Using PBEsol in VASP, I calculate the shear modulus of one candidate at a time, looking among 13 crystals that contain barium for a value of 16.23 GPa within 3.00 GPa.

The table below lists the volume per atom of every candidate, taken from earlier calculations.

| candidate | structure | volume per atom (Å³) |
|---|---|---|
| Ba2AsCl | R-3m | 35.087 |
| BaMg2Sb2 | P-3m1 | 31.646 |
| Ba2TiPbO6 | P4/mmm | 14.120 |
| Ba2TeS5 | Cmm2 | 24.680 |
| Ba2SO | P4/mmm | 26.951 |
| BaCd3O4 | Pm-3m | 15.059 |
| Ba2ZrNbO6 | P4/mmm | 14.160 |
| Ba4Te3Se | Pm-3m | 40.286 |
| BaMgC2O6 | R-3m | 12.004 |
| BaMg2Bi2 | P-3m1 | 33.296 |
| Ba2ZrTiO6 | P4mm | 13.808 |
| BaCd2As2 | P-3m1 | 26.936 |
| BaMgSi | P4/nmm | 27.213 |

Guide for the choice: in earlier results for crystals that contain barium, crystals with a larger volume per atom have mostly had a lower shear modulus. Starting with Ba2ZrTiO6, I obtain 93.87 GPa. Too high. I pick Ba4Te3Se, with a larger volume per atom of 40.286 Å³, and get 18.79 GPa. It matches the target of 16.23 GPa, and I stop after two runs.